This part of the work searches over strain along [0001] under uniaxial stress for NbN (WC type) until its density matches 8.034 g/cm³ to within 0.005 g/cm³, using PBE calculations in VASP. We can carry out the calculations at -1, -0.5, 0, +0.5 and +1 %, and at no other settings.

First up is the run at −0.5 %, which gives 8.006 g/cm³.

Our current value is too low, and stretching a crystal usually lowers its density. That tells us which side to search, so the next setting was −1 %, giving 8.031 g/cm³.

That is within the tolerance, so the search ends here after two runs.